Here we search for the pressure that gives AlRu3W3Si2 (P-62m) a density of 11.90 g/cm³, with a tolerance of 0.02 g/cm³, by running PBE calculations in VASP. Runs are available at 0, 2, 4 and 8 GPa and at no other settings.

To begin, we try 8 GPa. The result is 12.28 g/cm³. The value so far is too high. We know that pressure raises the density, so the next setting to try is 4 GPa. It gives 12.09 g/cm³. A straight line through the last two runs reaches the target at about 0.0 GPa. The nearest available setting is 0 GPa, which gives 11.89 g/cm³. That is within the tolerance, and no further runs are needed.

Below is the full list of runs from the steps above, kept in the order in which they were made.

| pressure (GPa) | density (g/cm³) |
|---|---|
| 8 | 12.28 |
| 4 | 12.09 |
| 0 | 11.89 |